### Setting the lattice parameter c of HgPd (P4/mmm) by varying the share of Pd replaced by Au

The aim here is to find the share of Pd replaced by Au at which the lattice parameter c of HgPd (P4/mmm) comes to 3.82 Å, within 0.01 Å. Each step is a PBEsol calculation run in VASP. Calculations are available only at 0, 5, 10 and 25 %, so the answer has to be one of these settings.

The search opens with a run at 0 %, which gives 3.74 Å. Starting from the end of the range gave a value that was too low. That leaves settings on one side only. With 5 % the result is 3.79 Å.

From a straight line through the two latest points, the target should lie at roughly 8.0 %. A run at 10 %, the nearest setting to this, yields 3.82 Å. We have thus reached 3.82 Å within the tolerance, and the search finishes here.

The following table summarises each run in turn, from first to last.

```
share replaced (%)  c (Å)
0                    3.74
5                    3.79
10                   3.82
```